For YScAlN3 (P3m1), we searched for the biaxial strain in the (0001) plane yielding a maximum zone-centre phonon frequency without LO shift of 638.72 cm⁻¹ within 0.80 cm⁻¹, with each run calculated at the MACE-MPA-0 level in MACE. Runs can be carried out only at 0, +0.5, +1 and +1.5 %, with no intermediate settings.

The search starts at 0 % with a result of 649.31 cm⁻¹. With the first run placed at one end of the range of settings and its result too high, all remaining candidates lie on a single side. Among them, +1 % comes next, and it gives 638.21 cm⁻¹. Since this is within the tolerance, the search is complete after two runs.